The aim is to find the share of Al replaced by Ga at which AlAgSe2 (P-4m2) has a density of 5.260 g/cm³, to within 0.040 g/cm³. The runs use r2SCAN in the unnamed plane-wave code. Only the settings 0, 33.3, 66.7 and 100 % are available, so the search is limited to these values.

The first run, at 100 %, gives 5.610 g/cm³.

The value from the first run, made at the extreme setting, is too high. With only one direction left, we take 66.7 % next. The result is 5.390 g/cm³.

A straight line through the last two runs reaches the target at about 47 %. The nearest available setting is 33.3 %, which gives 5.168 g/cm³.

No setting meets the tolerance. The target 5.260 g/cm³ falls between 33.3 % and 66.7 %, two neighbouring settings, and the closer of the two is 33.3 % at 5.168 g/cm³. Interpolating linearly between them gives about 47 %.